**The mean nearest-neighbour distance of crystals of four elements: looking for a match**

The task is to find, among 8 crystals of four elements, one whose mean nearest-neighbour distance equals 2.48 Å to within 0.04 Å. Candidates are calculated one after another with r2SCAN, using the unnamed code. The mean atomic mass is already known for each candidate and is listed in the following table.

| candidate | mean atomic mass (u) |
|---|---|
| Si3Ge3SnC (Amm2) | 54.11 |
| In3Cu2Au2Sn (Pmm2) | 123.03 |
| Ge4TeSe2S5 (Cm) | 61.36 |
| NaScInHg (P4/nmm) | 95.84 |
| Ti2NbCN2 (I4/mmm) | 38.11 |
| LiCSN (R3m) | 16.25 |
| ZnSnPb2Te4 (P2/m) | 138.61 |
| Al3NiAgIr (P4mm) | 73.29 |

For crystals of four elements, earlier work suggests a general tendency: where the mean atomic mass is higher, the mean nearest-neighbour distance is mostly larger as well. The search makes use of this.

The first candidate is NaScInHg, whose mean nearest-neighbour distance comes out as 3.05 Å. The result exceeds the target, and the search turns to a lower mean atomic mass. The choice is Si3Ge3SnC, at 54.11 u, which yields 2.19 Å. The target should lie near a mean atomic mass of 68.18 u, by a straight line through the last two results. Al3NiAgIr has 73.29 u, the nearest value left. The calculation gives 2.56 Å. A linear estimate from the last two results gives a mean atomic mass of about 69.14 u. Ge4TeSe2S5 is nearest among those left. Its mean atomic mass is 61.36 u, and it gives 2.46 Å. The result identifies this crystal as the one sought, which concludes the search.